Density of Zn4TeSeS2 (P3m1) as a function of strain along [0001] under uniaxial stress

The aim is to find the strain along [0001] under uniaxial stress for which Zn4TeSeS2 (P3m1) has a density of 4.935 g/cm³, with a tolerance of 0.005 g/cm³. Each run is a calculation with r2SCAN in VASP 6.6.1. Calculations are available only at the following settings: -2, -1, 0, +1 and +2 %.

A first calculation at 0 % yields 4.909 g/cm³.

The value so far is too low. Since stretching a crystal usually lowers its density, the next run moves to −2 %, which gives 4.962 g/cm³.

From a linear estimate based on the last two runs, the target should lie at about −1.0 %. Running at −1 %, the closest available setting, gives 4.936 g/cm³.

Since this is within the tolerance, the search is complete.